Finding the biaxial strain in the (001) plane that gives Rb2PtCl6 (Fm-3m) a chosen volume per atom

The aim is to find the biaxial strain in the (001) plane at which the volume per atom of Rb2PtCl6 (Fm-3m) reaches 27.58 Å³, within 0.03 Å³. Calculations with r2SCAN in the unnamed plane-wave code answer this. The calculations are available only at the following settings: -0.5, 0, +0.5 and +1 %.

At 0 %, the result is 27.67 Å³. It is known that stretching a crystal usually gives it more volume. With the current value too high, this fixes the side on which the next setting lies. The run at −0.5 % gave 27.51 Å³. No available setting gives a result within the tolerance. The target of 27.58 Å³ is bracketed by the neighbouring settings −0.5 % and 0 %. Of these, −0.5 % comes closest, with 27.51 Å³. A straight line through the two results meets the target at roughly −0.28 %.